Goal for HfSnSe2S2 (P3m1): find the biaxial strain in the (0001) plane that gives a density of 6.43 g/cm³, to within 0.02 g/cm³. Runs are done in VASP at the LDA level. We can set up runs at -3.6, -2.4, -1.2 and 0 % and at no other setting.

First run at 0 %: 6.32 g/cm³.

So far the value is too low. Known from physics: stretching a crystal usually lowers its density. Next run uses -1.2 % and gives 6.42 g/cm³.

Close enough to 6.43 g/cm³. Stopped after two runs.